The aim here is to find the strain along [001] under uniaxial stress at which Si2GeSn (Pmm2) attains a volume per atom of 24.06 Å³, to within 0.02 Å³. The answer comes from calculations with PBEsol, run in ABINIT. Calculations are available only at the following settings: 0, +1, +2 and +3 %.

An initial run is made at 0 %, and it gives 23.90 Å³.

It is well established that stretching a crystal usually gives it more volume. As the current result was too low, the setting +1 % was the sensible next choice, and it returned 24.00 Å³.

A linear estimate from the two most recent results points to roughly +1.6 %. The closest setting that can be used is +2 %, and it yields 24.10 Å³.

This search finds no suitable setting. The results for the neighbouring settings +1 % and +2 % enclose 24.06 Å³, though neither comes within the tolerance. The nearer result belongs to +2 %, at 24.10 Å³, and a linear interpolation between the pair meets the target at about +1.6 %.